Search over biaxial strain in the (001) plane for a target density in InAs (zinc blende)

At which biaxial strain in the (001) plane does the density of InAs (zinc blende) reach 5.67 g/cm³, within 0.01 g/cm³? Calculations with GFN1-xTB in tblite answer this. Runs are possible only at -3, -2, -1 and 0 %.

Starting at 0 % yields 5.59 g/cm³. So far the result is too low. Because stretching a crystal usually lowers its density, the search turns to -1 %. The run there gives 5.63 g/cm³.

A straight line through the last two runs reaches the target at about -2.0 %. The nearest available setting, -2 %, gives 5.66 g/cm³. This falls within the tolerance, so the search for 5.67 g/cm³ ends with three runs.

Below, the runs appear in the sequence in which they were carried out.

| strain (%) | density (g/cm³) |
|---|---|
| 0 | 5.59 |
| -1 | 5.63 |
| -2 | 5.66 |